## Matching a wanted effective electron mass within a set of crystals that contain oxygen

Which of 8 crystals that contain oxygen has an effective electron mass of 0.42 mₑ, within 0.01 mₑ? The effective electron mass is calculated for one candidate at a time with PBE+U in VASP. The crystal structures had been relaxed beforehand with PBEsol. The table below lists the minimum direct gap of each candidate, taken from previous calculations.

| candidate | structure | minimum direct gap (eV) |
|---|---|---|
| CdSnH2O4 | Pm | 1.18 |
| HfTiPb2O6 | P4/mmm | 2.34 |
| TiSiSn2O8 | P3m1 | 3.06 |
| CdSiH2O4 | Pm | 2.70 |
| GaIn3O6 | R3 | 1.57 |
| YIn3O6 | R3 | 2.20 |
| Mg2HfTiO6 | P4/mmm | 1.18 |
| Mg2Zn3CdO6 | P3m1 | 1.87 |

The selection is guided by a trend seen in earlier results for crystals that contain oxygen: those with a larger minimum direct gap tend to have a larger effective electron mass.

1. The search starts with CdSnH2O4, and the result is 0.25 mₑ.
2. The last value being too low, Mg2Zn3CdO6 follows, with a larger minimum direct gap of 1.87 eV. It returns 0.26 mₑ.
3. The result is too low, so a crystal with a larger minimum direct gap is taken next: CdSiH2O4, with a minimum direct gap of 2.70 eV. It gives 0.34 mₑ.
4. Since the value falls short of the target, the next candidate has a larger minimum direct gap. This is TiSiSn2O8 (3.06 eV), which yields 0.77 mₑ.

Result: no crystal found. Judging by the results so far and the rule that guided the search, the minimum direct gap of the sought crystal is expected to lie between 2.70 eV and 3.06 eV. No untried candidate lies in this interval. The closest result was 0.34 mₑ, for CdSiH2O4.